### Determination of the pressure that yields a prescribed band gap in Li2TaPO6 (P4/m)

The aim is a band gap of 1.937 eV for Li2TaPO6 (P4/m), with a tolerance of 0.007 eV. The required pressure is located by a series of PBE calculations in Quantum ESPRESSO 7.5. The settings considered here are restricted to 0, 2, 4 and 8 GPa.

At 0 GPa, a value of 1.898 eV is obtained. The first calculation used the setting at one end of the range and gave a value below the target. The search was accordingly restricted to the remaining side, where 4 GPa yielded 1.971 eV.

A linear estimate from the last two runs places the target near 2.1 GPa. The closest setting available is 2 GPa, and it yields 1.936 eV. The target is thus reached within the tolerance, and the search was completed after three runs.